Screening crystals of space group I-4 for a target effective hole mass

Among 13 crystals of space group I-4, I am looking for one with an effective hole mass of 1.881 mₑ, within 0.080 mₑ. I calculate the effective hole mass one candidate at a time with PBE in SIESTA 5.4.2.

Earlier calculations already provide the band gap of each candidate. I list these values here.

```json
[
  {"candidate": "Al2CuAgSe4", "band gap (eV)": 1.1},
  {"candidate": "Ca2TiGeN4", "band gap (eV)": 2.6},
  {"candidate": "In2HgSe4", "band gap (eV)": 0.6},
  {"candidate": "Ta2GeSnO8", "band gap (eV)": 0.5},
  {"candidate": "Mg5Te4Se", "band gap (eV)": 2.3},
  {"candidate": "LiSiBO4", "band gap (eV)": 6.4},
  {"candidate": "YScTa2O8", "band gap (eV)": 3.8},
  {"candidate": "NaLaZrHfO6", "band gap (eV)": 3.7},
  {"candidate": "LiPbBO4", "band gap (eV)": 1.2},
  {"candidate": "GaInCdSe4", "band gap (eV)": 1.1},
  {"candidate": "Al2Ga5InP8", "band gap (eV)": 1.6},
  {"candidate": "ScTa2AlO8", "band gap (eV)": 3.5},
  {"candidate": "ZnAlGaSe4", "band gap (eV)": 1.9}
]
```

Earlier results for crystals of space group I-4 show that those with a larger band gap mostly have a larger effective hole mass, and I used this to guide my choice. The first calculation, for Al2CuAgSe4, gives 0.440 mₑ. The value is too low. So the next pick is YScTa2O8, whose band gap is larger, at 3.8 eV. It gives 1.931 mₑ. This crystal is the one that matches the target of 1.881 mₑ, so the search is complete.